## Finding the pressure that gives Ni3Pt (Cu3Au type) the lattice parameter a we want

Our goal here is a lattice parameter a of 3.618 Å for Ni3Pt (Cu3Au type), within 0.002 Å. We vary the pressure and calculate each setting with MEAM in LAMMPS. The settings we can actually compute are 0, 2, 4, 6 and 8 GPa, and that is the full list.

We start at 0 GPa and get 3.630 Å.

Right now we are too high. Here the physics helps: pressure usually shortens the lattice parameters. That points us to 2 GPa, which gives 3.619 Å.

Close enough: the result sits within the tolerance, so the search ends here.